## Setting the band gap of ZnSiN2 (R-3m): a search over biaxial strain in the (11-20) plane

The question is which biaxial strain in the (11-20) plane brings the band gap of ZnSiN2 (R-3m) to 2.45 eV, within 0.02 eV. Calculations with PBE+D3+U in VASP answer it. All crystal structures come from a prior relaxation with PBEsol. The available settings are limited to -2, -1, 0, +1 and +2 %.

At 0 % the result is 2.58 eV. Too high. With one run the direction is unknown, so a second run is made at -1 %: 2.62 eV.

Moving the other way, to +1 %, gives 2.45 eV. The target is 2.45 eV, and this result is within tolerance. The search ends after three runs.